This section describes how I searched 11 crystals that contain palladium for a volume per atom of 14.81 Å³ (within 0.10 Å³), computing the volume per atom for each candidate in turn with EAM in LAMMPS.

Each candidate's mean atomic mass is known in advance, as shown in the table below.

| candidate | mean atomic mass (u) |
|---|---|
| FeAuPd6 (P4/mmm) | 111.4 |
| Fe2Ni4PdPt (Pmm2) | 81.0 |
| Fe2Pd9Pt (P4/mmm) | 105.4 |
| PdPt (P4/mmm) | 150.8 |
| CoPd (NiAs type) | 82.7 |
| Ni3Pd (P-3m1) | 70.6 |
| NiPd (R-3m) | 82.6 |
| AuPd (CsCl type) | 151.7 |
| Co6PdPt (P4/mmm) | 81.9 |
| Co9Pd5 (P3m1) | 75.9 |
| Co2NiPd (P2_1/m) | 70.7 |

For crystals that contain palladium, earlier calculations show that the volume per atom mostly rises with the mean atomic mass: a higher mean atomic mass usually comes with a larger volume per atom. This guided my choice. The volume per atom of FeAuPd6, the first candidate, is 14.64 Å³. Since the result falls short of the target, the next candidate has a higher mean atomic mass. I took PdPt (150.8 u) and obtained 14.75 Å³. With this result, the crystal meets the target value 14.81 Å³, and no further candidates were needed.